Si (Cmcm): locating the biaxial strain in the (001) plane that yields a chosen maximum zone-centre phonon frequency without LO shift

The question is at which biaxial strain in the (001) plane the maximum zone-centre phonon frequency without LO shift of Si (Cmcm) reaches 542.1 cm⁻¹, within 0.9 cm⁻¹. Calculations with SCC-DFTB in DFTB+ are used to answer it. Calculations could be carried out only at the following settings: -2.25, -1.5, -0.75 and 0 %.

The series began at −0.75 %, with a result of 529.5 cm⁻¹.
As the value is too low and the direction is not yet known, a second point was calculated at −1.5 %. The result was 535.7 cm⁻¹.
The last two results, joined by a straight line, indicate roughly −2.27 %. At −2.25 %, the closest setting, the result was 542.0 cm⁻¹.
The target is thus met within the tolerance, and the search concludes.